**Matching a set density within crystals of two elements**

Question: which of 11 crystals of two elements has a density of 12.412 g/cm³, within 0.300 g/cm³? We calculate the density with WC in ABINIT 10.8.3, one candidate at a time. The mean atomic mass is known for all candidates. Here it is:

```
candidate             mean atomic mass (u)
Pt2Si (I4/mmm)                       139.4
TaAs (I4_1md)                        127.9
Si5Sn (I-4m2)                         43.2
TaP (WC type)                        106.0
InN (rock salt)                       64.4
Al3W (I4/mmm)                         66.2
ZnTe (P6_3mc)                         96.5
PbS (rock salt)                      119.6
Al2Ir (antifluorite)                  82.1
ZnTe (zinc blende)                    96.5
SiSn (zinc blende)                    73.4
```

Earlier results on crystals of two elements link the two properties. Where the mean atomic mass is higher, the density is mostly higher as well, and this guides which candidate to try. Starting with Si5Sn, we get a density of 3.243 g/cm³. The value falls short. A higher mean atomic mass should help, so PbS, at 119.6 u. It gives 7.713 g/cm³. Too low, so we go to a higher mean atomic mass: Pt2Si (139.4 u), which gives 14.994 g/cm³. A linear estimate puts the required mean atomic mass at about 132.4 u. Among the remaining crystals TaAs, at 127.9 u, is nearest. Its result is 12.396 g/cm³. That matches the target of 12.412 g/cm³, so this crystal is the one, found after four runs.